Among 9 crystals that contain magnesium, which one has an elastic constant C33 equal to 76.0 GPa, to within 10.0 GPa? We answer this by calculating the elastic constant C33 of candidates in turn, using MACE-MPA-0 in MACE. The following table lists the formation energy of the candidates, as found in earlier calculations.

| candidate | structure | formation energy (eV/atom) |
|---|---|---|
| MgSeO | R3m | -1.3190 |
| LiMgH2 | P4/mmm | -0.0649 |
| MgGeN2 | P-6m2 | -0.2553 |
| LiMgGa2Ge2 | P3m1 | -0.1460 |
| MgPtO2 | R-3m | -1.6153 |
| Mg2TiGeSe6 | R3 | -0.7775 |
| Mg4HfGeO8 | P3m1 | -2.6841 |
| BaMgAsCl | P4/nmm | -1.3396 |
| Mg2GaCuTe4 | I-42m | -0.5811 |

Among crystals that contain magnesium, a higher formation energy has mostly gone with a lower elastic constant C33 in earlier results, and this guides which candidate to try.

1. The first candidate is LiMgH2, whose elastic constant C33 comes out at 56.5 GPa.
2. That is too low, so we turn to a crystal with a lower formation energy: LiMgGa2Ge2, whose formation energy is -0.1460 eV/atom. It gives 61.0 GPa.
3. To bring the value up, we move to MgGeN2, whose formation energy of -0.2553 eV/atom is lower. Its result is 382.2 GPa.

After three runs, the position is as follows. The search rule and the values already obtained place the wanted formation energy between -0.2553 eV/atom and -0.1460 eV/atom, yet no remaining candidate lies within those limits. The nearest we came was LiMgGa2Ge2, with 61.0 GPa.